We searched for the biaxial strain in the (0001) plane at which NaTlO (P6_3mc) had a maximum zone-centre phonon frequency without LO shift of 412.1 cm⁻¹, allowing a deviation of 0.7 cm⁻¹. All runs used PBEsol in VASP 6.6.1. We restricted ourselves to -0.5, 0, +0.5 and +1 %, because no calculations could be carried out at any other setting.

We started at +0.5 % and got 416.3 cm⁻¹. That was too high. To learn which way the value changed, we ran a second calculation at −0.5 %, which gave 425.2 cm⁻¹. The last two runs defined a straight line, which met the target at about +0.97 %. We chose +1 % as the nearest setting, and it gave 411.9 cm⁻¹. The value lay within the tolerance, and the search was complete after three runs.